## Which of the crystals of space group R-3m has the wanted elastic constant C12

Which of 12 crystals of space group R-3m has an elastic constant C12 of 76 GPa, within 4 GPa? We answer this by calculating the elastic constant C12 with PET-MAD-S 1.6 in UPET, one candidate after the other. The table below lists the mean nearest-neighbour distance of every candidate, as known from earlier calculations.

| candidate | mean nearest-neighbour distance (Å) |
|---|---|
| Ag4AsBr | 2.66 |
| Ta2AlC | 2.35 |
| Ni3Sn2P2 | 2.34 |
| CdHgC2N4 | 1.52 |
| SiGe | 2.37 |
| Zn2Au3 | 2.72 |
| LaY4N5 | 2.47 |
| CdPbTe2 | 3.11 |
| CsLaTe2 | 3.40 |
| Hf2Ta3C5 | 2.25 |
| Zr3Si3N8 | 1.89 |
| CdPbSe2 | 2.92 |

For crystals of space group R-3m, earlier results suggest that the elastic constant C12 is mostly lower when the mean nearest-neighbour distance is larger. The choice of candidates follows this trend. The search begins with CdPbTe2, whose elastic constant C12 is 34 GPa. That is too low, so the next candidate has a smaller mean nearest-neighbour distance: Ag4AsBr, with 2.66 Å. It gives 41 GPa. Too low, so we choose a smaller mean nearest-neighbour distance. The next candidate is Hf2Ta3C5 (2.25 Å), which gives 134 GPa. A linear estimate based on the last two results points to a mean nearest-neighbour distance of about 2.51 Å. The nearest candidate still available is LaY4N5, with 2.47 Å. It gives 74 GPa. Since this matches 76 GPa within the tolerance, the search ends with this crystal.